### Screening of crystals of four elements for a target volume per atom

Among 11 crystals of four elements, one with a volume per atom of 12.7 Å³ (tolerance 0.3 Å³) is sought. Each candidate is calculated in turn at the PBE+U level in VASP 6.6.1. The mean atomic mass of each candidate is already known and is listed below.

| candidate | structure | mean atomic mass (u) |
|---|---|---|
| CaCrSnO5 | C2/c | 36.35 |
| Cs4MgNi3F12 | R-3m | 48.00 |
| MnAlGeO4 | Pnma | 31.22 |
| Ga2FeP3O12 | C2 | 26.68 |
| NaLiMnO3 | Fdd2 | 22.14 |
| KV4Cu3O12 | R-3 | 31.27 |
| CsCrS2O8 | P321 | 31.42 |
| BaMnGa4O8 | Imm2 | 42.80 |
| Y2MnNiO6 | P2_1/c | 38.74 |
| Na2MgNiF7 | Imma | 23.81 |
| CsVHgF6 | Imma | 55.38 |

Earlier results show that volumes per atom of crystals of four elements mostly rise with their mean atomic masses. The choice of candidates follows this. First run: Ga2FeP3O12, with a volume per atom of 14.0 Å³. Since the value is above the target, NaLiMnO3 is chosen next for its lower mean atomic mass of 22.14 u. It yields 9.8 Å³. From a straight line through the two most recent results, the target lies at a mean atomic mass of about 25.27 u. The next run is therefore Na2MgNiF7 (mean atomic mass 23.81 u), giving 12.6 Å³. With this result the target of 12.7 Å³ is met. This is the crystal sought.